Which of 15 crystals of space group P3m1 has a longitudinal speed of sound of 4.1 km/s, to within 0.2 km/s? The longitudinal speed of sound is calculated for one candidate after another with PET-OMat-S in UPET.

Earlier calculations already provide mean nearest-neighbour distance for all candidates, summarised in this table.

```
candidate    mean nearest-neighbour distance (Å)
Ni2Ru2SiGe                                 2.445
TaWN                                       2.185
CuAgIr                                     2.666
Al3SbPN                                    2.194
Co2NiCu                                    2.454
ZnCd3Te2Se2                                2.689
Hg2SeS                                     2.629
Mg4Se3S                                    2.542
NbMoCN                                     2.206
MgCdHgTe3                                  2.848
TiCo6Si3Ge3                                2.392
Mg3CdO4                                    2.015
Hf3NbFe8                                   2.563
AlGa2AsN2                                  2.024
Al4In4AsN7                                 2.011
```

Guiding the choice is a rule from earlier results for crystals of space group P3m1: as mean nearest-neighbour distance rises, longitudinal speed of sound mostly falls.

Starting with ZnCd3Te2Se2, the calculation gives 3.4 km/s.

Too low. Next is Hf3NbFe8, whose mean nearest-neighbour distance of 2.563 Å is smaller, with a result of 4.2 km/s.

With this result the crystal that was looked for has been found.